Using r2SCAN+D3(BJ) in the unnamed plane-wave code, we calculate the maximum zone-centre phonon frequency without LO shift of 12 crystals that contain yttrium one at a time until we find one at 596.9 cm⁻¹, within 5.0 cm⁻¹. Earlier calculations already give the bulk modulus for every candidate. These values are collected here.

```
candidate          bulk modulus (GPa)
YInO3 (R32)                     164.0
YBiS2O (P4/nmm)                  72.3
YScInN3 (P3m1)                  191.1
YSc2AlN4 (I4/mmm)               207.6
Y2O3 (P-3m1)                    154.5
YSc2InN4 (P2/m)                 196.2
YScGaN3 (P3m1)                  201.7
YI (P-3m1)                       24.4
YSc2InN4 (I4/mmm)               195.8
YSc2GaN4 (I4/mmm)               201.1
YTlO3 (R32)                     143.0
YScAlN3 (P3m1)                  209.8
```

Within crystals that contain yttrium, earlier results link a higher bulk modulus to a higher maximum zone-centre phonon frequency without LO shift in most cases. This relation shapes the choice of candidates.

1. For the first candidate, YScAlN3, the result is 689.0 cm⁻¹.
2. The result is above the target, which points to a crystal with a lower bulk modulus. Next is YInO3 (164.0 GPa), giving 599.1 cm⁻¹.

This time the result is within the tolerance: YInO3 has 599.1 cm⁻¹, found after two runs.